**Finding the pressure that gives CaAl2 (cubic Laves) a set change in volume per atom**

The change in volume per atom of CaAl2 (cubic Laves) depends on the pressure. We look for the setting that gives -1.6 %, within 0.1 %. Each run uses PBEsol in GPAW 26.7.0. We can run the calculation only at 0.5, 1, 1.5 and 2 GPa.

The first run, at 1.5 GPa, gives -2.4 %. Too low. To find the direction we need a second point. At 0.5 GPa the result is -0.8 %. A straight line through the last two runs reaches the target at about 1.00 GPa. The nearest available setting is 1 GPa. It gives -1.6 %. That is close enough to -1.6 %, and we stop here after three runs.